## Tuning the volume per atom of ZnS (zinc blende) through the biaxial strain in the (110) plane

Which biaxial strain in the (110) plane gives ZnS (zinc blende) a volume per atom of 19.574 Å³? We accept any result within 0.040 Å³. To find out, we run Stillinger-Weber calculations in LAMMPS. Keep in mind that only a few settings are available. They are -2, -1, 0, +1 and +2 %.

We begin at 0 %. The first run gives 19.749 Å³.

The current value is too high. Here the physics helps, since stretching a crystal usually gives it more volume. The next setting is therefore −1 %. It gives 19.596 Å³. This value lies within the tolerance. The search ends after two runs.